### Determination of the share of Si replaced by Ge that gives Si2Sn (C2/m) a specified lattice parameter c

For Si2Sn (C2/m), the share of Si replaced by Ge is varied until the calculated lattice parameter c equals 6.0082 Å within 0.0100 Å. All runs use PBE in the unnamed plane-wave code. Calculations are available only at the following settings: 0, 25, 50, 75 and 100 %.

The starting point is 75 %. The result there is 6.0297 Å.

This is above the target. As a single run does not show in which direction to move, a second run is made at 100 %. It gives 6.0818 Å.

The last step went in the wrong direction, so the next run is made at 50 %, on the other side. It gives 5.9752 Å.

The search ends without a setting that satisfies the tolerance. Between the adjacent settings 50 % and 75 % the result crosses 6.0082 Å, but neither value is close enough. Of the two, 75 % comes closest with 6.0297 Å. Interpolating linearly, the target would be reached at about 65 %.